The aim is to determine the biaxial strain in the (10-10) plane at which the minimum optical phonon frequency of SiC (wurtzite) reaches 256.0 cm⁻¹ to within 2.0 cm⁻¹. The question is addressed through calculations with MEAM in LAMMPS. Runs were possible at -1.2, 0, +1.2 and +2.4 % only, and the discussion below is confined to these settings.

Beginning at +2.4 %, the first run returns 274.2 cm⁻¹.

The value obtained at the extreme setting used first is too high. This leaves only the settings on one side to be examined, beginning with 0 %, for which the calculation gives 256.8 cm⁻¹. At 0 %, the calculation gives 256.8 cm⁻¹, which satisfies the target of 256.0 cm⁻¹. In total, two runs were required.